## Finding the share of Se replaced by S at which VSnSe4 (single layer) reaches a target work function

Calculations with PBE in CP2K were used to determine the share of Se replaced by S at which VSnSe4 (single layer) attains a work function of 5.640 eV, within 0.030 eV. The crystal structures used here had previously been relaxed with PBEsol. Only the settings 0, 50, 75 and 100 % are accessible in the present set of runs.

Starting from 0 %, we obtain 5.374 eV. 50 % was tried next, because the first run, made at the end of the range of settings, gave a value that was too low and left candidates on one side only. It gave 5.625 eV. Since this result is within the tolerance, no further runs were needed. In total, the search took two runs.